Calculations with PET-OMat-S in UPET 0.3.1 tell us at which biaxial strain in the (100) plane the mean nearest-neighbour distance of PtReTe2S2 (Imm2) equals 2.470 Å within 0.001 Å. Only the settings -2, -1, 0, +1 and +2 % are available for a run, and the search stays within them.

A first run at 0 % returns 2.474 Å. At this point the value is too high. The next run uses -1 %, because stretching a crystal usually moves its atoms apart, and it gives 2.470 Å. This meets the target of 2.470 Å within the tolerance, after two runs in total.